Which of 12 crystals of 5 elements has a density of states near the Fermi level of 0.377 states/eV per atom, within 0.030 states/eV per atom? We calculate the density of states near the Fermi level one candidate at a time with PBEsol in the unnamed plane-wave code. Earlier calculations provide the following values of mean nearest-neighbour distance for the candidates.

| candidate | structure | mean nearest-neighbour distance (Å) |
|---|---|---|
| Au4SiPbSb2P2 | Amm2 | 2.42 |
| Ba2CoCu2Se2O2 | I4/mmm | 2.35 |
| Sr2CoCu2S2O2 | I4/mmm | 2.26 |
| CdCu2PbTeS3 | Cm | 2.38 |
| Co3Mo3Si2GeSn | Pm | 2.33 |
| BaSrTiNbO6 | F-43m | 2.15 |
| AlGaIn2As2N2 | Fmm2 | 2.13 |
| Ti2Al2Cu2PdPt | P-4m2 | 2.63 |
| MnCuAgSnSe4 | I-4 | 2.44 |
| CdCu2SiSeO3 | Cm | 1.90 |
| AlGaCu2Rh2Ru2 | P4mm | 2.54 |
| KLaTaFeO6 | P4mm | 2.09 |

Earlier results show a trend for crystals of 5 elements. A larger mean nearest-neighbour distance usually comes with a higher density of states near the Fermi level. We choose candidates with this in mind. The first candidate is AlGaIn2As2N2. Its density of states near the Fermi level comes out as 0.241 states/eV per atom. The value is below the target. We move to a larger mean nearest-neighbour distance and try Sr2CoCu2S2O2 (2.26 Å), which gives 0.370 states/eV per atom. This is the crystal we wanted. We stop here.